Tuning the density of WMo3 (P4/mmm) by biaxial strain in the (001) plane

The aim is to find the biaxial strain in the (001) plane at which the density of WMo3 (P4/mmm) reaches 12.324 g/cm³, within 0.020 g/cm³. Calculations with MACE-MPA-0 in MACE 0.3.16 are used to answer this. Runs can be carried out at -0.75, 0, +0.75 and +1.5 %, and at no other settings.

Starting at 0 %, the calculation returns 12.427 g/cm³. Given that stretching a crystal usually lowers its density, and that the present value is too high, the setting +1.5 % follows. Its result is 12.201 g/cm³. A straight line through the last two runs reaches the target at about +0.68 %. The nearest available setting is +0.75 %, which gives 12.313 g/cm³. That value is acceptable, and the search is complete.